For RuO2 (rutile), the question was which biaxial strain in the (001) plane would bring the volume per atom to 11.16 Å³, within 0.02 Å³. Runs with MACE-MPA-0 in MACE 0.3.16 were made to settle it. Calculations were limited to the settings -2.4, -1.2, 0, +1.2 and +2.4 %.

The first run, at 0 %, gave 10.97 Å³.

At this stage the value was too low. It is known that stretching a crystal usually gives it more volume. The search therefore continued with +1.2 %, and the result was 11.08 Å³.

The linear estimate from the last two runs was about +2.1 %. The closest setting available was +2.4 %, and it gave 11.17 Å³.

With the result inside the tolerance around the target of 11.16 Å³, the search finished after three runs.